Finding the share of Hf replaced by Zr that gives ScHf4AlN2 (P-6m2) a chosen density

We want the density of ScHf4AlN2 (P-6m2) to come to 10.2 g/cm³, give or take 0.2 g/cm³, by changing the share of Hf replaced by Zr. Each run is a calculation with SevenNet-l3i5 in SevenNet. Only the following settings are available for runs: 0, 25, 50, 75 and 100 %.

A first calculation at 75 % yields 6.7 g/cm³.

The value is below the target. With only one run we do not yet know the direction, so we try 100 % and obtain 5.6 g/cm³.

Wrong direction. A run at 50 %, on the other side, yields 7.9 g/cm³.

The linear estimate from the last two runs is about 0 %. The nearest setting we can use is 0 %, and it yields 10.2 g/cm³.

Since this is within the tolerance, the search is finished after four runs.